At which biaxial strain in the (11-20) plane does the density of TaNbC (P3m1) reach 11.081 g/cm³, within 0.050 g/cm³? This section answers the question with PBEsol calculations in GPAW 26.7.0. Keep in mind that the settings are fixed in advance. Only -3, -1.5, 0, +1.5 and +3 % can be used.

At 0 %, the first run gives a value of 11.548 g/cm³. To correct a value that is too high, we use the fact that stretching a crystal usually lowers its density. This leads to +1.5 %, and the run gives 11.315 g/cm³. A straight line through the last two runs reaches the target at about +3.0 %. The nearest available setting is +3 %, which gives 11.079 g/cm³. This is within the tolerance, so the search ends after three runs.